Here the question is which of 11 crystals that contain arsenic has a density of 4.82 g/cm³, within 0.07 g/cm³. To answer it, I calculate the density with SevenNet-l3i5 in SevenNet, one crystal at a time.

I do not need to calculate the mean atomic mass. It is known for all candidates and listed here.

| candidate | structure | mean atomic mass (u) |
|---|---|---|
| Mg6BiSbAs2 | Fmm2 | 62.64 |
| In4Sb2AsP | R3m | 101.09 |
| Al2Ga3AsP4 | Imm2 | 46.20 |
| Al3Ga3SbAs5 | P3m1 | 65.54 |
| Ge3As4 | P31c | 73.94 |
| Al4Sb2AsP | R3m | 57.17 |
| Al3As2P | I-4m2 | 43.63 |
| Al5AsP4 | R3m | 33.37 |
| AlGaIn4As4P2 | P1 | 76.47 |
| ZnGeAsP | P-4 | 60.98 |
| B4AsP3 | Amm2 | 26.39 |

Within crystals that contain arsenic, the earlier data show that a higher mean atomic mass usually means a higher density. This guides which crystal I look at next.

For Al3As2P, the first crystal I calculate, the result is 3.22 g/cm³. Since the value is too low, I choose a crystal with a higher mean atomic mass, namely AlGaIn4As4P2 at 76.47 u. Its result is 4.79 g/cm³. This is the crystal I was looking for, so the search ends here.